For Sc2TeSe2 (single layer), the task is to find the biaxial strain in its plane at which the minimum direct gap comes to 1.83 eV, give or take 0.02 eV. The runs were done with GLLB-SC in GPAW 26.7.0. The crystal structures themselves had been relaxed beforehand with a different method, PBE. Since the calculations can only be done at -1.5, -0.75, 0, +0.75 and +1.5 %, the question really comes down to which of these settings gets closest.

Starting at 0 %, the value is 1.97 eV.
This is above the target. With only one point it is not clear in which direction to move, so I tried -0.75 % next, which gives 1.89 eV.
From the last two runs, a linear estimate gives about -1.31 %. Taking the nearest available setting, -1.5 %, the result is 1.82 eV.
This is close enough to the target of 1.83 eV, and the search ends after three runs.